The question is at which biaxial strain in the (0001) plane the minimum direct gap of Ba2TeS (R-3m) reaches 1.942 eV, within 0.009 eV. I answer it with revTPSS calculations in VASP. All structures used here had first been relaxed with r2SCAN. The set of settings I can compute is fixed to -1.5, -0.75, 0, +0.75 and +1.5 %, and no other setting can be checked.

Run 1 is at 0 %. It gives 1.989 eV. This is too high. With only one run, I cannot tell which way to go, so I try +1.5 % next. It gives 2.077 eV. Drawing a straight line through the last two runs puts the target at roughly -0.80 %. I take -0.75 %, the nearest available, and get 1.942 eV. With this the target is met, and I close the search after three runs.